This section determines, by PBE+D3(BJ) calculations in CP2K 2026.2, the biaxial strain in the (001) plane for which the volume per atom of SnSiO4 (F222) is 16.86 Å³, within 0.01 Å³. No settings other than -3, -2, -1 and 0 % are accessible to calculation.

The search begins at −2 %, where the result is 16.96 Å³. At this stage the result was too high. It is known that stretching a crystal usually gives it more volume. Accordingly, the search moved to −3 %, where the calculated value was 16.86 Å³. This result lies within the tolerance, and the search ended.